At which pressure does the minimum direct gap of CeO2 (fluorite) come to 2.080 eV, within 0.004 eV? This was determined from PBEsol calculations performed in VASP. Runs are available at 0, 2, 4 and 6 GPa and at no other settings.

An initial calculation at 0 GPa returned 2.052 eV. An extreme setting was used for the first run, and its value fell short of the target. The remaining candidates therefore all lay to one side of it. Moving to 4 GPa gave 2.111 eV. From a linear estimate through the last two runs, the target should be reached at roughly 1.9 GPa. At 2 GPa, the closest accessible setting, the value was 2.082 eV. With this value inside the tolerance, the search was concluded.